Among 8 films with (11-20) faces, we seek a crystal whose ionisation energy equals 5.0 eV to within 0.1 eV. Candidates are calculated one after the other with HSE06, using Quantum ESPRESSO. Structural relaxation preceded the calculations and was carried out with r2SCAN. Values of the band gap are available for every candidate from prior calculations. They are given in the table.

```
candidate       crystal structure   film  band gap (eV)
AlBN2(11-20)                 P3m1  7.1 Å            3.6
B2PN(11-20)                   R3m  5.8 Å            2.1
SrZrO2(11-20)                 R3m  5.5 Å            0.3
Al2PN(11-20)                 P3m1  5.2 Å            2.3
CaZn2P2(11-20)              P-3m1  4.0 Å            2.4
Al2O3(11-20)                  R3m  6.0 Å            5.8
YH2Cl(11-20)               P6/mmm  3.8 Å            4.0
TiSi3C4(11-20)               P3m1  4.7 Å            0.5
```

For films with (11-20) faces, previous calculations indicate that the ionisation energy is mostly higher where the band gap is larger. The candidates are selected on this basis.

For Al2O3(11-20), the first candidate, the calculation gives 7.7 eV. This is too high, so a crystal with a smaller band gap is taken next: CaZn2P2(11-20), with a band gap of 2.4 eV. It gives 4.9 eV. The crystal thus meets the target of 5.0 eV, and no further candidate is examined.